**Ta8CN7 (Pm): transverse strain as controlled by strain along [100] under uniaxial stress**

The aim is to find the strain along [100] under uniaxial stress at which Ta8CN7 (Pm) has a transverse strain of 0.640 % (tolerance 0.100 %). Calculations were run with PET-MAD-S 1.6 in UPET. The available settings are limited to -3, -1.5, +1.5 and +3 %.

At +3 %, the starting point, the result is -1.356 %. It is known that a crystal that is stretched in one direction usually shrinks across it. As the value at this point was too low, +1.5 % was chosen next and returned -0.537 %. From a linear estimate the target should lie at roughly -0.7 %. The run is made at -1.5 %, the closest available setting, and returns 0.628 %. As this is close enough to the target of 0.640 %, no further runs were needed.